For ZrTa4C5 (R-3m), we look for the pressure that gives a mean nearest-neighbour distance of 2.227 Å (within 0.002 Å). Calculations with PBE in VASP will tell us. We can only run the calculation at a fixed set of settings. These are 0, 5, 10 and 15 GPa.

We begin with a run at 0 GPa. It returns 2.249 Å.

We are too high at the moment. Recall that pressure usually brings the atoms closer together. This points us to 10 GPa, which gives 2.226 Å.

That is within the tolerance, so the search ends.

Between the runs, interpolation places exactly 2.227 Å near 9.57 GPa.